This example shows how to search for the biaxial strain in the (0001) plane that brings the mean nearest-neighbour distance of ZrMoTe4 (P-6m2) to 2.834 Å, within 0.002 Å. Each run is a rev-vdW-DF2 calculation in VASP 6.6.1. You cannot pick any setting you like, though. A run can be carried out at 0, +1.5, +3 and +4.5 % only.

A first run at 0 % returns 2.823 Å. At the moment the value is too low. It helps to recall that stretching a crystal usually moves its atoms apart. Following this, we choose +1.5 %, and the result is 2.833 Å. That falls within the tolerance, and the search is complete.